Target: a maximum zone-centre phonon frequency without LO shift of 353.83 cm⁻¹, within 20.00 cm⁻¹, among 14 crystals that contain molybdenum. Candidates are run one by one with PET-OMAD-S in UPET 0.3.1.

Each candidate's mean atomic mass is known beforehand, as listed below.

```
candidate     structure  mean atomic mass (u)
Li2HfMoO6            C2                    38
Ta4MoC5            C2/m                    88
CuPtMo6            Pm-3                   104
TaV2MoGe2          P4mm                    87
HfMoN             I-4m2                    96
V2Mo        cubic Laves                    66
Ti2PtMoSi4           Pm                    62
Hf2WMoSi8          Cmm2                    72
Ta2MoS8            Cmmm                    65
W3Mo5N8           P-6m2                    71
WMoSi4           P4/mmm                    65
Ta3Mo            P4/mmm                   160
MoSiGe             I4mm                    66
Ti2NbMoN2          Imm2                    52
```

Earlier results show a pattern for crystals that contain molybdenum. Those with a higher mean atomic mass mostly have a lower maximum zone-centre phonon frequency without LO shift, which guides the next pick.

1. The first candidate is V2Mo. Its maximum zone-centre phonon frequency without LO shift comes out at 444.03 cm⁻¹.
2. That is too high, so a crystal with a higher mean atomic mass is next: TaV2MoGe2, at 87 u. It gives 323.38 cm⁻¹.
3. To bring the value up, Hf2WMoSi8 follows, whose mean atomic mass of 72 u is lower. Result: 367.32 cm⁻¹.

With this result the search is complete: this crystal meets 353.83 cm⁻¹.